### Tuning the longitudinal speed of sound of MgBi2O6 (P4_2/mnm) by share of Bi replaced by Sb

Looking for the share of Bi replaced by Sb that gives MgBi2O6 (P4_2/mnm) a longitudinal speed of sound of 6.29 km/s (within 0.09 km/s). Using SevenNet-l3i5 in SevenNet. We can compute at 25, 50, 75 and 100 % and at no other settings.

First calculation at 25 % gives 5.32 km/s.

The value from the first run was too low. That run was already at an end of the available settings. So the search moves to the one side left. Next is 75 %, with 6.30 km/s.

This meets the target of 6.29 km/s. Done after two runs.

For exactly 6.29 km/s, interpolation gives about 74.5 %.